# Setting the volume per atom of HfO2 (fluorite) by pressure

The target is a volume per atom of 10.598 Å³ for HfO2 (fluorite), within 0.020 Å³. To find the pressure that gives it, runs with MS2 in GPAW were made. Only the following settings are available for the runs: 0, 3, 6 and 9 GPa.

Starting at 0 GPa, the calculation yields 10.718 Å³.

So far the value is too high. Since pressure lowers the volume per atom, the next setting lies on the side that corrects this, and 3 GPa gives 10.605 Å³. The target of 10.598 Å³ is met within the tolerance, and no further runs are needed.